# Search among crystals of three elements by density

Calculations with PBEsol in VASP, done for one candidate at a time, are used to find which of 9 crystals of three elements has a density of 2.407 g/cm³, within 0.300 g/cm³. For each candidate, the table gives the known mean atomic mass.

| candidate | mean atomic mass (u) |
|---|---|
| CrFeGe (P6_3/mmc) | 60.2 |
| Al6PdPt5 (C2/m) | 103.6 |
| Sc2ZnSi (P4/mmm) | 45.8 |
| AgPbAs (P4_2/mmc) | 130.0 |
| NbRhPb (half-Heusler) | 134.3 |
| Zr3GeO8 (P2/m) | 39.5 |
| GaIn6P7 (R3m) | 69.7 |
| Ti3NbN4 (Cmmm) | 36.6 |
| LiClO3 (P2_1/m) | 18.1 |

Among crystals of three elements, a higher mean atomic mass has mostly gone with a higher density in earlier results, and the search uses this as a guide.

For Ti3NbN4, the first candidate, the result is 6.312 g/cm³.

For LiClO3, chosen for its lower mean atomic mass of 18.1 u after a result that was too high, the calculation gives 2.273 g/cm³.

Since the result falls within the tolerance of the target, this crystal is the answer and the search ends.